### Search over biaxial strain in the (100) plane for a given volume per atom of MgZnHg3Te5 (Imm2)

At which biaxial strain in the (100) plane does the volume per atom of MgZnHg3Te5 (Imm2) come to 32.443 Å³, within 0.050 Å³? Calculations with PBEsol in VASP are used to answer this. Results can be obtained for -1.5, -0.75, 0, +0.75 and +1.5 %, and for no setting in between or beyond.

The first run, at 0 %, gives 32.947 Å³. So far the result is too high. It is known that stretching a crystal usually gives it more volume. This points to -1.5 % as the next setting, and it gives 32.413 Å³. The value falls inside the tolerance, which ends the search.